The search covers 15 crystals that contain gallium and looks for a minimum direct gap of 3.122 eV, allowing 0.050 eV. Candidates are calculated singly with PBE+D3(BJ), using GPAW. These calculations start from structures relaxed in a preceding step with PBE. The table below gives the mean atomic mass of each candidate, which is available before the search begins.

| candidate | structure | mean atomic mass (u) |
|---|---|---|
| GaAlAs2 | P-4m2 | 61.64 |
| Ga3InO6 | Cm | 42.00 |
| AlGa3Cu4O8 | P-3m1 | 38.65 |
| AlGaS3 | R-3 | 38.58 |
| Al2GaAsP2 | P3m1 | 43.43 |
| AlGaIn2S6 | R3 | 51.87 |
| GaAlP2 | Pmn2_1 | 39.66 |
| Al2GaIn2P5 | Cm | 50.82 |
| GaAlSb2 | R3m | 85.06 |
| GaN | zinc blende | 41.87 |
| GaP | wurtzite | 50.35 |
| AlGaO3 | C2/m | 28.94 |
| GaBP2 | P3m1 | 35.62 |
| AlGa5As3P3 | Pm | 57.77 |
| Al2GaP3 | Cc | 36.10 |

In earlier results for crystals that contain gallium, crystals whose mean atomic mass is higher mostly have a minimum direct gap that is smaller, which serves as a guide for the selection.

For GaAlAs2, the first crystal calculated, the minimum direct gap is 0.916 eV. This is too low, so the next candidate should have a lower mean atomic mass. The choice is AlGaO3, whose mean atomic mass is 28.94 u, and it gives 3.091 eV. This crystal satisfies the target within the tolerance, which ends the search after two runs.